**Search over strain along [100] under uniaxial stress for a given volume per atom in HfNb3O8 (Pmmm)**

For HfNb3O8 (Pmmm), the strain along [100] under uniaxial stress that gives a volume per atom of 11.91 Å³, within 0.01 Å³, is sought here with PBEsol in VASP. The accessible settings are limited to -2, -1, 0, +1 and +2 %, and no intermediate values can be run.

Starting at 0 %, the result is 11.87 Å³. So far the result is too low, and stretching a crystal usually gives it more volume. This points to +2 % as the next setting, which yields 11.94 Å³. Using a straight line through the last two runs, the estimate is about +1.1 %. The nearest setting, +1 %, yields 11.91 Å³. The search is complete, since this value is within the tolerance.